**Screening crystals of space group C2 for a given Debye temperature**

Among 10 crystals of space group C2, which one has a Debye temperature of 332 K, within 10 K? PET-OMat-S calculations in UPET are run for one candidate at a time. Volume per atom for each candidate, from earlier calculations:

```
candidate	volume per atom (Å³)
Mg2Hg2Ge3PbAs8	27.2
Ti3TaSi4Ge4	15.3
Al3GaFe2	13.0
CoCu2SnTe4	28.2
Cd4P6ICl	24.1
In2SeS2	24.2
Cu6TeSCl2	18.4
HfV2O6	20.2
Ta3Nb3PN5	11.9
Ti2TaAl2W3	16.2
```

For crystals of space group C2, earlier results indicate that the Debye temperature is mostly lower where the volume per atom is larger. The search uses this to decide which candidate to try.

First candidate: Ti3TaSi4Ge4, with 504 K.

The result is above the target. Cd4P6ICl has a larger volume per atom (24.1 Å³) and is tried next. It gives 249 K.

A straight line through the last two points meets the target near a volume per atom of 21.2 Å³. Among those left, HfV2O6 is nearest with 20.2 Å³. Its result is 187 K.

For HfV2O6, the value moved the wrong way. The volume per atom is not the only factor. The search goes on. To bring the value up, we move to a smaller volume per atom and take Ti2TaAl2W3, at 16.2 Å³. The calculation gives 332 K.

That matches 332 K. Search done after four runs.